This workflow searches for the biaxial strain in the (010) plane that brings the volume per atom of FeCoNiPt (Pmmm) to 12.29 Å³ (tolerance 0.01 Å³). Each run is an optB88-vdW calculation in SIESTA 5.4.2. Runs are possible at -1.6, -0.8, 0, +0.8 and +1.6 % and at no other setting.

The search begins with a run at 0 %. The result is 12.44 Å³. At this point the result is too high. It is known that stretching a crystal usually gives it more volume, so the search moves to -1.6 %, obtaining 12.28 Å³. This meets the target of 12.29 Å³ within the tolerance, which concludes the search. Interpolated between runs, the exact value of 12.29 Å³ corresponds to about -1.500 %.